Selecting one of the crystals of three elements by its density

Which of the 13 crystals of three elements has a density within 0.200 g/cm³ of 4.218 g/cm³? I calculated the candidates in turn with WC, using Quantum ESPRESSO.

The mean atomic mass is already known for all candidates:

| candidate | structure | mean atomic mass (u) |
|---|---|---|
| InBO3 | R-3c | 34.7 |
| TiWC2 | P-6m2 | 63.9 |
| ZrNbN2 | I4_1/amd | 53.0 |
| La3ScO | Pm-3m | 95.5 |
| CaCd3F8 | Pm-3m | 44.1 |
| Sc2Ge2B | I4/mmm | 49.2 |
| Hg3PbTe4 | P-43m | 164.9 |
| LuInN2 | P4/mmm | 79.5 |
| AlInP2 | P-4m2 | 50.9 |
| ScAlO3 | R-3c | 24.0 |
| MgZnO2 | P3m1 | 30.4 |
| WMoSi4 | P4/mmm | 65.4 |
| KNbO3 | R3m | 36.0 |

Earlier results for crystals of three elements show that those with a higher mean atomic mass mostly also have a higher density, and this is used to guide the choice of candidates. For the first candidate, Sc2Ge2B, the density comes out as 4.498 g/cm³. Since the result is above the target, I chose a crystal with a lower mean atomic mass, namely KNbO3 (36.0 u), which gave 4.646 g/cm³. The rule of thumb failed for KNbO3, whose result lies further from the target. Clearly the mean atomic mass is not the only influence. Since the result is above the target, I chose a crystal with a lower mean atomic mass, namely MgZnO2 (30.4 u), which gave 4.263 g/cm³. The result agrees with 4.218 g/cm³, which identifies this crystal as the one sought.